Choosing the strain along [100] under uniaxial stress at which MnFeGe2 (P2_1) attains a required transverse strain

For MnFeGe2 (P2_1), which strain along [100] under uniaxial stress gives a transverse strain of -0.18 %, within 0.04 %? We answer this with calculations in the unnamed plane-wave code, using PBE. Only the settings -1.6, -0.8, +0.8 and +1.6 % are available for calculation.

The search starts at +1.6 %. The result there is -0.38 %.

The current value is too low. It is known that a crystal that is stretched in one direction usually shrinks across it, so the appropriate next step is +0.8 %, for which the value is -0.20 %. That is close enough to the target to count, and the search ends here.